## Search of point defects in crystals that contain selenium for a given maximum gap near the Fermi level

Which of 13 point defects in crystals that contain selenium has a maximum gap near the Fermi level of 1.06 eV, within 0.04 eV? Candidates are calculated one by one with PBE in GPAW.

Distance to the site's neighbours of the candidates, from earlier calculations:

| candidate | crystal structure | defect | mean distance to neighbours (Å) |
|---|---|---|---|
| Zn4TeSe3 | P-43m | In-doped, cell of 32 atoms | 2.78 |
| Zn2CdSe3 | P3m1 | Te-doped, cell of 24 atoms | 2.64 |
| ZrSeS | Imma | Cl-doped, cell of 24 atoms | 2.74 |
| Ge4Se3S | – | As-doped, sheet, cell of 32 atoms | 2.57 |
| ZnSe | wurtzite | As-doped, +2% biaxial strain in the (0001) plane, cell of 36 atoms | 2.44 |
| GeSe | – | Sb-doped, sheet, cell of 36 atoms | 2.80 |
| BiSbTe2Se | – | Cl-doped, sheet, cell of 20 atoms | 3.15 |
| MoSeS | – | Ta-doped, sheet, cell of 36 atoms | 2.52 |
| Sn3SeS5 | – | 20% I, sheet | 3.12 |
| GeSn2Te2Se | Cm | 12.5% I | 3.20 |
| ZnCdSeS | R3m | Ag-doped, cell of 28 atoms | 2.61 |
| GeSeS | Cc | 25% Ga | 2.40 |
| Zn2TeSe | R3m | Cd-doped, cell of 28 atoms | 2.74 |

Guide for the selection: in earlier results for point defects in crystals that contain selenium, distances to the site's neighbours and maximum gaps near the Fermi level mostly move in opposite directions.

Cl-doped BiSbTe2Se is run first and gives 0.50 eV. This lies below the target. A crystal with a smaller distance to the site's neighbours is tried next: Te-doped Zn2CdSe3, at 2.64 Å. The result is 0.71 eV. The result is below target, so GeSeS with 25% Ga, with a smaller distance to the site's neighbours of 2.40 Å, is next. It gives 1.43 eV. Straight-line estimate for distance to the site's neighbours: 2.52 Å. Of the remaining crystals, Ta-doped MoSeS (2.52 Å) comes closest. Result 1.23 eV. Line through the last two results: distance to the site's neighbours ≈ 2.62 Å. Nearest candidate left is Ag-doped ZnCdSeS at 2.61 Å. It gives 0.75 eV. A straight line through the last two results puts the target at a distance to the site's neighbours of about 2.55 Å. Closest remaining: As-doped Ge4Se3S (2.57 Å), giving 0.95 eV. Search closed without a match. From the results so far and the selection rule, the wanted crystal should have a distance to the site's neighbours between 2.52 Å and 2.57 Å, but none of the untried candidates falls in that range. Closest result: 0.95 eV for As-doped Ge4Se3S.